Density of Sc3PbC (Pm-3m) as a function of biaxial strain in the (001) plane

We look for the biaxial strain in the (001) plane at which Sc3PbC (Pm-3m) has a density of 6.349 g/cm³. A deviation of up to 0.010 g/cm³ is accepted. Each run is a PBE calculation with Quantum ESPRESSO 7.5. Runs are only possible at -1.5, -0.75, 0, +0.75 and +1.5 %.

Run 1 is at 0 % and gives 6.199 g/cm³. The search stands at a value that is too low. It is known that stretching a crystal usually lowers its density. Following that, the next setting is -0.75 %. It gives 6.275 g/cm³. A straight line through the last two points hits the target near -1.48 %. Running at -1.5 %, the closest setting, gives 6.351 g/cm³. That is within the tolerance of the target. The search ends here.